Calculations with SCAN in VASP 6.6.1 are used to find the biaxial strain in the (110) plane at which CdTe (rock salt) attains an in-plane stress of 1.23 GPa, to within 0.10 GPa. Calculations are available only at the settings -1.5, -0.75, +0.75 and +1.5 %.

At +0.75 %, the initial run gives 0.62 GPa. Physical reasoning fixes the next step. The present value is too low, and more stretching needs more tensile stress, so the search continues with +1.5 %, giving 1.22 GPa. This is within the tolerance, and the search ends after two runs.